This search sought the shear strain between [001] and [100] giving HfTiO4 (Pmmm) a mean nearest-neighbour distance of 1.9870 Å, within 0.0006 Å. All runs used PBEsol with VASP. Runs were possible only at 0, +2.25, +4.5 and +6.75 %.

A first calculation at 0 % returned 1.9953 Å. Since the opening run sat at the edge of the available settings and came out too high, only one direction was left to search. +2.25 % followed and returned 1.9911 Å. From a straight line through the last two points, the target lay at about +4.4 %. A run at the nearest available setting, +4.5 %, returned 1.9873 Å. This was within the tolerance, and the search for 1.9870 Å ended after three runs.